## Setting the lattice parameter a of Cs3I2Br (C2/m) by variation of pressure

Calculations (PET-OMAD-S, UPET 0.3.1) are used to find at which pressure the lattice parameter a of Cs3I2Br (C2/m) equals 17.49 Å, to within 0.10 Å. Runs are possible only at the following settings: 0, 1.5, 3 and 6 GPa.

Run 1, at 0 GPa: 18.75 Å. The value so far is too high. Since pressure usually shortens the lattice parameters, the next setting was taken on the side this indicates: 3 GPa, which gave 17.80 Å. Further in the same direction, at 6 GPa, a value of 17.28 Å is found. No available setting reaches 17.49 Å within the tolerance. The target falls between the results at 3 GPa and 6 GPa, two neighbouring settings. Of these, 6 GPa is closer, with 17.28 Å. A linear estimate between the two results places the target at about 4.8 GPa.